Finding the pressure that gives LuAuGe (P6_3mc) a chosen Drude plasma energy

We seek the pressure at which LuAuGe (P6_3mc) has a Drude plasma energy of 2.036 eV, to within 0.020 eV, and we use PBEsol in the unnamed code to find it. The calculations cover only the settings 0, 4, 8 and 12 GPa.

The search opens with a run at 0 GPa. It yields 1.709 eV. With the first run at the outermost setting and its value too low, all remaining settings lie on a single side. The calculation therefore continues with 8 GPa, which yields 1.953 eV. A straight line through the last two runs reaches the target at about 10.7 GPa. The nearest available setting is 12 GPa, and it gives 2.028 eV. The value falls within the tolerance, which concludes the search.

The runs discussed so far are summarised in the following table, in chronological order.

| pressure (GPa) | Drude plasma energy (eV) |
|---|---|
| 0 | 1.709 |
| 8 | 1.953 |
| 12 | 2.028 |